Calculations with PBE+D3(BJ) in VASP 6.6.1 were used to find the pressure at which AlBPN (P-6m2) has a minimum direct gap of 0.643 eV, within 0.007 eV. No runs can be made at settings other than 0, 1, 2 and 4 GPa.

The first run, at 0 GPa, gave 0.775 eV. Since the first run already used an extreme setting and its value came out too high, the search could only continue in one direction. The next run was made at 2 GPa, which gave 0.705 eV. From a straight line through the last two runs, the target is expected at about 3.8 GPa. The closest available setting is 4 GPa, and it gave 0.643 eV. This agrees with the target of 0.643 eV within the tolerance. In total, three runs were made.